## Which pressure gives Si (diamond) the band gap we want

The question here is at which pressure the band gap of Si (diamond) reaches 1.91 eV, within 0.04 eV. We answer it with SCC-DFTB calculations in DFTB+. The available settings are 0, 2, 4, 6 and 8 GPa, and no others can be run.

Our first run is at 0 GPa, with a result of 1.27 eV. With the first run at one end of the range and its value too low, the remaining choices all lie on one side. Running 2 GPa gives 1.48 eV. From a straight line through the last two points, the target should be at roughly 6.1 GPa. At 6 GPa, the nearest setting, we get 1.89 eV. This falls inside the tolerance, so the search is finished.